## Search among films with (110) faces for a target electron affinity

Among 12 films with (110) faces, the search looks for an electron affinity of 3.72 eV, allowing 0.10 eV. Each candidate is calculated separately with r2SCAN+D3(BJ) in GPAW. The geometries had been relaxed with PBEsol before the present calculations.

Earlier calculations give the band gap of each candidate:

| candidate | crystal structure | film | band gap (eV) |
|---|---|---|---|
| InN(110) | zinc blende | 7.1 Å | 0.82 |
| BaO(110) | rock salt | 11.7 Å | 2.01 |
| GaP(110) | – | 10 Å, P at the surface | 1.22 |
| InAlN2(110) | I-42d | 10.0 Å | 1.39 |
| AlP(110) | zinc blende | 3.9 Å | 2.61 |
| Cd2SeS(110) | – | 9 Å, S at the surface | 1.81 |
| LuAuSn(110) | half-Heusler | 4.6 Å | 0.28 |
| InAs(110) | zinc blende | 6.5 Å | 0.63 |
| Li3Ag2I5(110) | – | 10 Å, Ag at the surface | 2.27 |
| Na2BrCl(110) | P4/mmm | 14.4 Å | 5.47 |
| SiC(110) | zinc blende | 10.8 Å, H-capped | 2.20 |
| GaAgTe2(110) | I-42d | 11.1 Å | 1.58 |

Earlier results for films with (110) faces show that those with a larger band gap mostly have a smaller electron affinity. This guides the choice of candidates.

The first candidate is InAlN2(110). Its electron affinity comes out as 4.13 eV.

Above target, so the next candidate is Cd2SeS(110), with a larger band gap of 1.81 eV. It gives 4.29 eV.

With Cd2SeS(110), the value moved away from the target instead of toward it. The band gap is only a rough guide. The search proceeds. Since the value is above the target, the search moves to a larger band gap. Li3Ag2I5(110), at 2.27 eV, yields 3.81 eV.

The crystal meets the criterion, so no further candidate is needed. Total: three runs.